For Si3C (Pmn2_1), the thickness of a film with (100) faces is sought at which the mean nearest-neighbour distance comes to 1.821 Å (within 0.003 Å). Calculations with PET-OMat-S in UPET were used for this. Calculations can be carried out at 5, 6.7, 8.4 and 10 Å only.

The initial run was done at 6.7 Å and yields 1.853 Å. As the result is too high and the direction is not yet clear from one point, 8.4 Å was tried as well. This gives 1.867 Å. The last step went the wrong way, so 5 Å, on the other side, is tried next. It gives 1.823 Å. That lies within the tolerance, and no further runs were needed.